Which pressure gives TiB2 (P6/mmm) a lattice parameter a of 2.983 Å, to within 0.002 Å? Calculations with PBE in VASP are used to find out. Consider only 0, 4, 8, 12 and 16 GPa, since runs at any other setting are not possible here.

Start with 0 GPa. The result is 3.033 Å.

The current result is too high. It is known that pressure usually shortens the lattice parameters. The search therefore moves to 8 GPa, which gives 3.006 Å.

The line through the two most recent results meets the target at roughly 14.8 GPa. Rounded to an available setting, this is 16 GPa, giving 2.983 Å.

The result is within the tolerance of the target value, so no further run is needed. The search took three runs.